To find where the volume per atom of Si4GeSn2 (R3m) comes to 24.72 Å³, within 0.03 Å³, we vary the biaxial strain in the (0001) plane and calculate each setting with PBE in VASP 6.6.1. We can compute the crystal only at -0.5, 0, +0.5 and +1 %.

We start at 0 % and obtain 24.89 Å³. So far the result is too high, and physics points the way: stretching a crystal usually gives it more volume. The search therefore tries -0.5 % and obtains 24.71 Å³. The value falls inside the tolerance around the target, which ends the search after two runs.